We want the biaxial strain in the (010) plane that brings the density of SiGeSn2O8 (Cmm2) to 6.22 g/cm³, give or take 0.02 g/cm³. Calculations with rigid-ion Morse, run in LAMMPS, are used to find it. The set-up allows -3.6, -2.4, -1.2 and 0 % only, so any answer has to come from one of these.

The first run, at -2.4 %, gives 6.44 g/cm³.

-1.2 % was chosen next because stretching a crystal usually lowers its density and the last value was too high. It comes out at 6.34 g/cm³.

The last two runs, joined by a straight line, point to roughly +0.2 %. Running at 0 %, the nearest available, gives 6.23 g/cm³.

That is within the tolerance of the target, so the search stops here after three runs.